The share of I replaced by Cl at which CuI (zinc blende) reaches a given maximum zone-centre vibration frequency

To find the share of I replaced by Cl at which CuI (zinc blende) has a maximum zone-centre vibration frequency of 201 cm⁻¹ (within 6 cm⁻¹), calculations were run with SevenNet-0 using SevenNet. Within this data set, results can only be looked up at 0, 25, 50, 75 and 100 %.

Starting at 100 %, the calculation gives 249 cm⁻¹. The first run used a setting at one end of the available range, and its value came out too high. Only settings on one side of it remain, so the next run uses 75 %. It gives 221 cm⁻¹. A straight line through the last two runs reaches the target at about 57 %. The nearest available setting is 50 %, which gives 200 cm⁻¹. The result is within the tolerance, so the search stops here.

For reference, every run mentioned so far is collected in the following table in the order it was carried out.

\begin{tabular}{lr}
\hline
share replaced (\%) & max. vibration at Γ (cm⁻¹) \\
\hline
100 & 249 \\
75 & 221 \\
50 & 200 \\
\hline
\end{tabular}